The task is to find, among 12 crystals that contain gallium, a crystal with an effective hole mass of 4.2 mₑ within 0.1 mₑ. We use AM05 in SIESTA and treat the candidates one by one. The geometries rest on PBEsol, with which we relax each crystal before the calculations reported here. Previous calculations provide the band gap of all candidates, and the following table summarizes them.

```
candidate          band gap (eV)
Al2GaIn3N6 (P31m)           0.89
YSc6Ga3N10 (Pm)             0.76
Al3Ga3AsP5 (Cm)             1.44
Ga2BP3 (I-4m2)              0.58
Y2GaN3 (P3m1)               1.05
Ga5As4P (I-4m2)             0.86
YAl2GaN4 (Cm)               2.18
Al3Ga3As2P4 (Cm)            1.41
Sc2GaN3 (P3m1)              2.36
AlGa6As4P3 (R3m)            1.05
Al3Ga3As5P (Cm)             1.40
AlGaO3 (C2/m)               3.25
```

The choice of candidates draws on earlier results for crystals that contain gallium: within this group, a larger effective hole mass mostly accompanies a larger band gap.

We take Al3Ga3As5P first and obtain an effective hole mass of 0.2 mₑ. Too low a value calls for a larger band gap. With 3.25 eV, AlGaO3 fits, and its calculation yields 4.2 mₑ. This crystal matches the target 4.2 mₑ and ends the search after two runs.